**Finding the biaxial strain in the (001) plane that gives W4TeSe7 (Pm) the wanted band gap**

This page tracks a search: what biaxial strain in the (001) plane brings the band gap of W4TeSe7 (Pm) to 1.10 eV, to within 0.01 eV? The calculations use r2SCAN+D3(BJ) in VASP. We pick the answer from -1.6, -0.8, 0, +0.8 and +1.6 %, because those are the only settings we can run.

Starting at 0 %, we obtain 1.05 eV.

The result falls short, and a single run does not tell us which way to move. A run at -1.6 % gives 1.10 eV. This meets the target of 1.10 eV within the tolerance, which ends the search after two runs.